The mean nearest-neighbour distance of Al2RhIr (P4/mmm) depends on the biaxial strain in the (001) plane. We seek the setting that gives 2.603 Å, within 0.002 Å, using calculations with r2SCAN in VASP 6.6.1. Calculations are available only at the following settings: -1, 0, +1 and +2 %.

At +1 %, the initial run gives 2.592 Å. We know from physics that stretching a crystal usually moves its atoms apart. With the present value too low, the appropriate next setting is +2 %, and the calculation there gives 2.603 Å. This lies within the tolerance of the target, and the search ends here after two runs.